This entry determines, by calculations with PBEsol in VASP, the share of Hf replaced by Zr that brings the mean nearest-neighbour distance of Hf3N4 (Fd-3m) to 2.1196 Å within 0.0009 Å. Calculations are available at the following settings only: 0, 33.3, 66.7, 83.3 and 100 %.

A first run at 0 % gives 2.0987 Å. The search began at the end of the range. That first value was too low. So the remaining settings all lie on one side. Next comes 66.7 %, which gives 2.1174 Å. The last step went the right way but not far enough, so the next run is at 100 %, further on. It gives 2.1238 Å. The straight line through the two most recent results meets the target at about 78 %. The nearest possible setting is 83.3 %, and it gives 2.1196 Å. That result lies within the tolerance, and the search is complete.

The runs described above are listed below in the order in which they were carried out.

```
share replaced (%)  mean nearest-neighbour distance (Å)
0                                                2.0987
66.7                                             2.1174
100                                              2.1238
83.3                                             2.1196
```